Selecting one of the crystals that contain ruthenium by its density

Which of 9 crystals that contain ruthenium has a density of 10.79 g/cm³, within 0.20 g/cm³? To answer this, we calculate the density of one candidate after another with PBE in GPAW 26.7.0.

The known values of the mean atomic mass for the candidates are given in the following table.

| candidate | structure | mean atomic mass (u) |
|---|---|---|
| NiRuGe2 | P2_1 | 76.3 |
| LaRu2P2 | I4/mmm | 80.6 |
| ZrRuN2 | P-3m1 | 55.1 |
| CoNiRu2 | P4/mmm | 79.9 |
| RuAsP | Pmn2_1 | 69.0 |
| Ru4Ge3Pb | R3 | 103.7 |
| AgRu3 | Immm | 102.8 |
| Al3Ru2 | I4/mmm | 56.6 |
| Cu3AgRu2S6 | C2/m | 57.8 |

The choice is guided by a tendency seen in earlier results for crystals that contain ruthenium: a higher mean atomic mass mostly goes with a higher density. Starting with Al3Ru2, we obtain 6.79 g/cm³. The value lies below the target, which points to a crystal with a higher mean atomic mass. For LaRu2P2, with 80.6 u, the result is 7.50 g/cm³. Too low a value calls for a higher mean atomic mass. The next candidate is Ru4Ge3Pb, at 103.7 u, and it yields 10.87 g/cm³. The result matches the target of 10.79 g/cm³ within the tolerance, so this is the crystal we were looking for.